The task is to find, among 14 crystals that contain gallium, a crystal whose estimated Vickers hardness is 5.2 GPa within 0.2 GPa. Each candidate is calculated in turn with r2SCAN, using the unnamed code. The following table lists the mean nearest-neighbour distance of the candidates, as found in earlier calculations.

| candidate | structure | mean nearest-neighbour distance (Å) |
|---|---|---|
| Al2GaAs2P | P3m1 | 2.41 |
| Al3Ga2InP6 | P31m | 2.38 |
| Ga4SbAs2P | P3m1 | 2.45 |
| AlGa4InAs3P3 | P1 | 2.41 |
| AlGaAsP | I2_12_12_1 | 2.39 |
| GaInAsP | I2_12_12_1 | 2.45 |
| GaIn3As2P2 | Amm2 | 2.50 |
| Ga2AsP | P3m1 | 2.39 |
| GaInSbP | R3m | 2.53 |
| Ga6SbAs2P3 | C2 | 2.41 |
| AlGa2In3N6 | P3m1 | 2.00 |
| Al5GaP3N3 | P3m1 | 2.03 |
| Ga3AlAs4 | P-4m2 | 2.45 |
| Ga4Sb2AsP | Pm | 2.47 |

Previous results for crystals that contain gallium suggest that a larger mean nearest-neighbour distance generally accompanies a lower estimated Vickers hardness. The choice of candidate is guided by this.

The search opens with AlGa4InAs3P3, which gives 7.1 GPa. Too high, so a larger mean nearest-neighbour distance is wanted. We take GaInSbP (2.53 Å), which yields 5.2 GPa. With this result we have found the crystal sought, and the search ends.